**Ba2TiSnO6 (P4/mmm): reaching a target band gap by varying the strain along [100] under uniaxial stress**

The band gap of Ba2TiSnO6 (P4/mmm) depends on the strain along [100] under uniaxial stress. We look for the strain along [100] under uniaxial stress that gives 2.404 eV, within 0.020 eV. For this we run TPSS calculations in VASP 6.6.1. The atomic positions and cells had already been relaxed with PBEsol. Only a fixed set of settings is available. These are 0, +1, +2 and +3 %.

The first run is at 0 %. It gives 2.578 eV.

The first run used the setting at one end of the range, and its result was too high. Only settings on one side of it are left. The next run uses +2 %. It gives 2.434 eV.

The last change helped, but not enough. We go on to +3 %, which gives 2.357 eV.

No setting meets the tolerance. The neighbouring settings +2 % and +3 % bracket the target of 2.404 eV. The closest result comes from +2 % and is 2.434 eV. A straight line between the two results gives about +2.4 % for the target.

The next table collects the runs described so far. They are listed in the order they were made.

\begin{tabular}{lr}
\hline
strain (\%) & band gap (eV) \\
\hline
0 & 2.578 \\
2 & 2.434 \\
3 & 2.357 \\
\hline
\end{tabular}